Out of 14 crystals that contain lithium, I wanted one whose band gap came to 0.90 eV within 0.20 eV. I ran PBE calculations in VASP, one candidate after another. The formation energy of each candidate was already known from earlier calculations:

```json
[
  {"candidate": "LiLaNi", "structure": "P-62m", "formation energy (eV/atom)": -0.18},
  {"candidate": "Li6Hf2O7", "structure": "C2/c", "formation energy (eV/atom)": -2.67},
  {"candidate": "LiAlO2", "structure": "P6_3/mmc", "formation energy (eV/atom)": -2.53},
  {"candidate": "Li2ZnSi2O6", "structure": "P2", "formation energy (eV/atom)": -2.40},
  {"candidate": "LiNb2BiO6", "structure": "P4/mmm", "formation energy (eV/atom)": -2.06},
  {"candidate": "LiMoP2O8", "structure": "P2_1/c", "formation energy (eV/atom)": -2.10},
  {"candidate": "Na3LiBrCl3", "structure": "Imm2", "formation energy (eV/atom)": -1.73},
  {"candidate": "LiAu2", "structure": "CdI2 type", "formation energy (eV/atom)": -0.34},
  {"candidate": "LiAg3", "structure": "Imm2", "formation energy (eV/atom)": -0.12},
  {"candidate": "LiHf2FeO6", "structure": "R3", "formation energy (eV/atom)": -2.67},
  {"candidate": "NaLiC2", "structure": "C2", "formation energy (eV/atom)": 0.08},
  {"candidate": "Li2CO3", "structure": "P6_3/mcm", "formation energy (eV/atom)": -1.87},
  {"candidate": "LiAg3O2", "structure": "R-3m", "formation energy (eV/atom)": -0.55},
  {"candidate": "CaLiAlP2", "structure": "Pmmm", "formation energy (eV/atom)": -0.27}
]
```

Earlier results for crystals that contain lithium showed that those with a higher formation energy mostly had a smaller band gap, so I used that to guide the choice. I started with LiLaNi, which gave 0.00 eV. That was too low, so I took a crystal with a lower formation energy next: LiAg3O2, with a formation energy of -0.55 eV/atom. It gave 0.90 eV. The result was within the tolerance, so the search among the crystals ended here after two runs.